Search among crystals that contain aluminium for a set band gap

This memo tracks a search over 12 crystals that contain aluminium. Target band gap: 3.86 eV, within 0.20 eV. Runs use r2SCAN in VASP, one crystal at a time. Structures were not relaxed in these runs. They had been relaxed earlier with PBEsol.

The search starts from the known mean atomic mass of each crystal, listed here.

| candidate | structure | mean atomic mass (u) |
|---|---|---|
| TiAlNiRu | P4mm | 58.65 |
| Al5SbAs2P2 | P1 | 46.85 |
| Al2Ru | I4/mmm | 51.68 |
| Al2CoIr | Heusler | 76.28 |
| Al3SbP2 | Imm2 | 44.11 |
| AlGa3AsP3 | Amm2 | 50.50 |
| Al2Ga2Sb3N | Pm | 71.59 |
| La3YAl4O12 | Im-3m | 40.28 |
| Al4GaN5 | R3m | 24.77 |
| Al3InO6 | R3 | 29.18 |
| Y2ScAl2In3N8 | Pm | 45.83 |
| Al2GaAs3 | I-4m2 | 58.08 |

Earlier results on crystals that contain aluminium are used here. In that group, the band gap is mostly smaller where the mean atomic mass is higher. We start with Al3SbP2. Result: 0.95 eV. Too low. Next is a crystal with a lower mean atomic mass: Al3InO6, at 29.18 u. It gives 4.43 eV. Too high. Next is a crystal with a higher mean atomic mass: La3YAl4O12, at 40.28 u. It gives 3.87 eV. At 3.87 eV, La3YAl4O12 is close enough to 3.86 eV. The search ends after three runs.